The task: find, among 9 crystals of space group P4/nmm that contain nitrogen, a crystal whose formation energy is -1.0570 eV/atom within 0.0070 eV/atom. We run LDA in VASP 6.6.1, one candidate at a time. The table shows the mean nearest-neighbour distance of every candidate, taken from earlier calculations.

| candidate | mean nearest-neighbour distance (Å) |
|---|---|
| TiV2N | 2.09 |
| TaNbN | 2.19 |
| TiTaN | 2.12 |
| LaNiBN | 1.86 |
| TiVN | 1.96 |
| TiTa2N | 2.20 |
| TaMoN | 2.16 |
| TaAlN | 2.28 |
| TaCrN | 2.06 |

Among crystals of space group P4/nmm that contain nitrogen, a larger mean nearest-neighbour distance has mostly gone with a higher formation energy in earlier results. That guides which candidate we try.

1. The first calculation, for TiTa2N, gives a formation energy of -0.9964 eV/atom.
2. Too high, which points to a smaller mean nearest-neighbour distance. TaMoN, at 2.16 Å, gives -1.0529 eV/atom.

So TaMoN does it: -1.0529 eV/atom, reached in two runs.